A search among crystals of two elements for a given band gap

This search looks among 10 crystals of two elements for one with a band gap of 1.2 eV, within 0.2 eV. Candidates are calculated one by one with r2SCANh in VASP. The crystal structures were relaxed beforehand with another method, PBEsol. The mean atomic mass is known for all candidates. It is listed below.

| candidate | mean atomic mass (u) |
|---|---|
| ZnO (zinc blende) | 41 |
| NiF2 (rutile) | 32 |
| ZnS (zinc blende) | 49 |
| CdS (wurtzite) | 72 |
| InSb (zinc blende) | 118 |
| HgN2 (C2/m) | 76 |
| SiO2 (P4_12_12) | 20 |
| Ga2O3 (C2/m) | 37 |
| InAs (wurtzite) | 95 |
| GaN (wurtzite) | 42 |

We choose candidates using a trend in earlier results for crystals of two elements. In these, the band gap is mostly smaller when the mean atomic mass is higher. The first candidate is InAs. Its band gap comes out at 0.7 eV. This is too low, so the next candidate has a lower mean atomic mass: HgN2, with 76 u. It gives 1.2 eV. The result is close enough to the target of 1.2 eV. This crystal is the answer, found after two runs.